Which of the crystals that contain aluminium has the wanted minimum direct gap

Among 10 crystals that contain aluminium, we look for one with a minimum direct gap of 2.454 eV ± 0.100 eV. Candidates are calculated one by one with HSE03 in VASP. All calculations use structures relaxed earlier with PBEsol.

Each candidate's mean atomic mass, known in advance, is given below.

| candidate | structure | mean atomic mass (u) |
|---|---|---|
| Y2ScAlO6 | R-3 | 34.6 |
| Al3InAs4 | Amm2 | 61.9 |
| AlCuO2 | R-3m | 30.6 |
| InAlN2 | P-4m2 | 42.5 |
| AlBiO3 | cubic perovskite | 56.8 |
| AlIn3As3P | P3m1 | 78.4 |
| AlSnBrN2 | I-4m2 | 50.7 |
| ScAlN2 | C2/m | 25.0 |
| YAl2InN4 | P2/m | 39.2 |
| Cs2AlInH6 | Fm-3m | 41.4 |

The choice uses a trend from earlier results for crystals that contain aluminium: where the mean atomic mass is higher, the minimum direct gap is mostly smaller.

Al3InAs4 is calculated first and gives 1.811 eV.

The value falls short of the target, so the choice moves to a lower mean atomic mass. AlSnBrN2 (50.7 u) gives 1.355 eV.

Against the rule of thumb, the result for AlSnBrN2 lies further from the target. Mean atomic mass alone does not decide the outcome, and the search goes on. Since the value is too low, the next candidate has a lower mean atomic mass: YAl2InN4, with 39.2 u. Result: 2.472 eV.

That is the crystal we were looking for, found after three runs.